**On the choice of strain along [0001] under uniaxial stress for a given effective hole mass of LiNbCl6 (R-3)**

The aim is to find the strain along [0001] under uniaxial stress at which the effective hole mass of LiNbCl6 (R-3) reaches 0.90 mₑ, within 0.02 mₑ. This is determined by a series of PBEsol calculations in VASP. Calculations are available only at the following settings: -2.4, -1.6, -0.8 and 0 %.

A first calculation is made at 0 % and returns 1.31 mₑ. The first run lay at the limit of the available settings, and its value is too high. Of the settings left, −1.6 % is taken next. The result is 0.97 mₑ. The last step moved in the right direction but not far enough. The next run is therefore made further on, at −2.4 %, and gives 0.89 mₑ. With this result inside the tolerance, the search is complete after three runs. Exactly 0.90 mₑ would, by interpolation between the runs, correspond to a setting of about −2.300 %.